Goal: find the share of Ga replaced by In at which Ga3AlAs4 (P-43m) has a maximum zone-centre vibration frequency of 325.9 cm⁻¹, give or take 1.0 cm⁻¹. Method: PET-MAD-S 1.6 in UPET. The runs are limited to the following settings: 0, 33.3, 66.7 and 100 %.

At 66.7 % the result is 331.3 cm⁻¹. Above target. To see which way to go, the next run is at 33.3 %, with 342.5 cm⁻¹. Moving away from the target means turning back. At 100 % the result is 325.6 cm⁻¹. That meets the target of 325.9 cm⁻¹ within the tolerance. The search is finished.